Calculations with PBEsol in VASP are used to find, among 11 crystals of three elements, one whose transverse speed of sound equals 3.291 km/s within 0.090 km/s. One candidate is calculated at a time.

Earlier calculations give the following values of mean nearest-neighbour distance for the candidates.

| candidate | mean nearest-neighbour distance (Å) |
|---|---|
| TiSi3O8 (Pmmm) | 1.79 |
| TiAlN2 (I-42d) | 1.92 |
| SnSiO4 (I4_1/amd) | 1.71 |
| Zn3HgSe4 (P3m1) | 2.47 |
| VRuSi (half-Heusler) | 2.45 |
| Ta2Al5Rh (P4/mmm) | 2.72 |
| Mg2PI (R-3m) | 2.73 |
| HfSiS4 (I4_1/amd) | 2.20 |
| GaInP2 (P-4m2) | 2.42 |
| BaVO3 (cubic perovskite) | 2.11 |
| YAgSb2 (P4/nmm) | 2.97 |

The search draws on a tendency seen in earlier results for crystals of three elements, where those with a larger mean nearest-neighbour distance mostly have a lower transverse speed of sound. VRuSi is taken first. Its transverse speed of sound comes out as 2.418 km/s. Since the result is below target, HfSiS4 is chosen for its smaller mean nearest-neighbour distance of 2.20 Å. It gives 3.181 km/s. On a straight line through the last two points, the target corresponds to a mean nearest-neighbour distance of approximately 2.16 Å. The nearest remaining crystal, BaVO3 (2.11 Å), gives 4.267 km/s. The search ended without a match. Taken together, the results so far and the search rule place the wanted crystal at a mean nearest-neighbour distance between 2.11 Å and 2.20 Å, but none of the untried candidates falls in that range. The closest result was that of HfSiS4, at 3.181 km/s.